Crystals that contain silicon screened for maximum zone-centre phonon frequency without LO shift

Which of 12 crystals that contain silicon has a maximum zone-centre phonon frequency without LO shift of 753.64 cm⁻¹, within 30.00 cm⁻¹? The maximum zone-centre phonon frequency without LO shift is calculated with SevenNet-0 in SevenNet, one candidate at a time. The mean atomic mass of each candidate, known beforehand, is listed here.

\begin{tabular}{lrr}
\hline
candidate & structure & mean atomic mass (u) \\
\hline
Si2GeSnO8 & C2 & 31.3 \\
LaTaSiGeO8 & I-4m2 & 45.7 \\
VNiRu2Si2 & Pmc2\_1 & 61.3 \\
TiCo2MoSi2 & Pmn2\_1 & 53.0 \\
Li2MgSiO4 & P-3m1 & 16.3 \\
WSiC2 & Pmc2\_1 & 59.0 \\
Si2Sn2C & R3m & 61.1 \\
Si3Ge2SnN8 & Pm & 32.9 \\
CoPtSiGe & Pmc2\_1 & 88.7 \\
Au2HgSiTe3S & Cm & 129.7 \\
Si5Sn2C & P-42m & 48.7 \\
ScInSi2O7 & C2 & 29.8 \\
\hline
\end{tabular}

The search draws on a trend seen earlier for crystals that contain silicon: a higher mean atomic mass mostly comes with a lower maximum zone-centre phonon frequency without LO shift.

1. The search begins with Si3Ge2SnN8, which gives 989.85 cm⁻¹.
2. That is too high, so a crystal with a higher mean atomic mass comes next: WSiC2, with a mean atomic mass of 59.0 u. It gives 741.22 cm⁻¹.

The search therefore ends: this is the crystal sought.